Which of 9 crystals that contain lead reaches a longitudinal speed of sound of 3.311 km/s, within 0.100 km/s? To answer this, the longitudinal speed of sound is calculated with PBEsol in VASP, one candidate after another.

The mean atomic mass of each candidate is already known and is listed in the table below.

| candidate | structure | mean atomic mass (u) |
|---|---|---|
| CaPbCl4 | R-3m | 65 |
| SrZr2PbO6 | Cmmm | 57 |
| MgPb3 | Cu3Au type | 161 |
| Pb4TeSe3 | Pm-3m | 149 |
| MgPbS2 | R-3m | 74 |
| SrGe2PbO6 | Fm-3m | 54 |
| BaPb3Te4 | Pm-3m | 159 |
| Cd3PbF8 | Pm-3m | 58 |
| Cs2CdPbCl6 | Fm-3m | 80 |

For crystals that contain lead, earlier results indicate that a higher mean atomic mass mostly comes with a lower longitudinal speed of sound. This relation is used to direct the search.

Starting with CaPbCl4, the calculation gives a longitudinal speed of sound of 3.829 km/s. The result lies above the target, so the next candidate should have a higher mean atomic mass. This is Cs2CdPbCl6, whose mean atomic mass is 80 u, and it yields 3.291 km/s. This crystal thus meets the target of 3.311 km/s, which concludes the search.